I looked for the strain along [0001] under uniaxial stress at which CdS (P6_3mc) has a volume per atom of 25.07 Å³, allowing 0.02 Å³ either way, and used Stillinger-Weber in LAMMPS 22 Jul 2025 for every run. Runs can be done at -1.5, -0.75, 0, +0.75 and +1.5 % and at no other setting.

I began with a run at +0.75 % and got 24.95 Å³. At this point the result was too low. It is known that stretching a crystal usually gives it more volume, and that told me which side to search on. The next setting was +1.5 %, with a result of 25.06 Å³. Since this lies within the tolerance, no further runs were needed. The search took two runs in total.